The aim is to determine the biaxial strain in the (0001) plane at which the mean nearest-neighbour distance of MgCdSn2O6 (R3) reaches 2.0621 Å to within 0.0010 Å. The question is addressed through calculations with PBEsol in VASP 6.6.1. Runs were possible at -1, -0.5, 0, +0.5 and +1 % only, and the discussion below is confined to these settings.

The search begins at 0 %, where the result is 2.0715 Å.
At -1 %, the calculation gives 2.0619 Å. This setting was selected because the preceding value was too high and because stretching a crystal usually moves its atoms apart.
This lies within the tolerance, and the search therefore ends after two runs.